Which of the 8 crystals of space group Pmm2 that contain oxygen has a density of 5.73 g/cm³, within 0.09 g/cm³? We calculate the density of one candidate after another with PBE in VASP.

The mean atomic mass is already known for every candidate and is listed below:

| candidate | mean atomic mass (u) |
|---|---|
| Ba2ZrTiO6 | 50.97 |
| HfWO5 | 63.19 |
| BaCaZr2O6 | 45.59 |
| AuSn2BiO6 | 73.94 |
| LiAlPb2O6 | 54.43 |
| Sr2ZrTiO6 | 41.03 |
| ScCuSeO | 50.87 |
| Ca2ZrTiO6 | 31.52 |

Earlier results for crystals of space group Pmm2 that contain oxygen show that those with a higher mean atomic mass mostly have a higher density, and we use this to guide the choice of the next candidate.

The first candidate is LiAlPb2O6, whose density comes out at 6.43 g/cm³. Since the result is above the target, we turn to a crystal with a lower mean atomic mass, namely BaCaZr2O6 (45.59 u). It gives 5.10 g/cm³. A linear estimate based on the last two results gives a mean atomic mass of about 49.78 u, and ScCuSeO, with 50.87 u, is closest among the remaining candidates. Its result is 5.14 g/cm³. The value is too low. A higher mean atomic mass should help, so we take Ba2ZrTiO6, whose mean atomic mass is 50.97 u, and obtain 5.89 g/cm³. After four runs, the search stops without finding the crystal it was meant to find. The rule behind the search and the values obtained so far place the wanted mean atomic mass between 50.87 u and 50.97 u, but no remaining candidate has a mean atomic mass in that range. Of the crystals computed, Ba2ZrTiO6 came closest, with 5.89 g/cm³.